Which of 9 crystals of space group I4mm has a formation energy of −1.322 eV/atom, within 0.050 eV/atom? We calculate the formation energy for one candidate at a time, using PBE+D3(BJ) in Quantum ESPRESSO.

Below is the known mean atomic mass for each candidate.

| candidate | mean atomic mass (u) |
|---|---|
| CuSn7O8 | 63.91 |
| MgSn7O8 | 61.45 |
| ZnSn7O8 | 64.02 |
| Ag4I2BrCl | 100.08 |
| In2AuBi2 | 168.91 |
| BiSb3Br4O4 | 79.82 |
| Bi3SbBr4O4 | 94.36 |
| ZnSn3O4 | 60.69 |
| In2CuBi2 | 142.23 |

For crystals of space group I4mm, earlier results show that the mean atomic mass and the formation energy mostly rise together. So a higher mean atomic mass points to a higher formation energy. I chose candidates with this in mind.

1. The search begins with In2AuBi2. Its formation energy is 0.001 eV/atom.
2. The value is too high, so the next crystal needs a lower mean atomic mass. We try BiSb3Br4O4 (79.82 u) and get −1.183 eV/atom.
3. Fitting a straight line to the last two results, we expect the target at a mean atomic mass of about 69.36 u. The best match left is ZnSn7O8, with 64.02 u. This gives −1.311 eV/atom.

The value is close enough to −1.322 eV/atom. This crystal is the answer.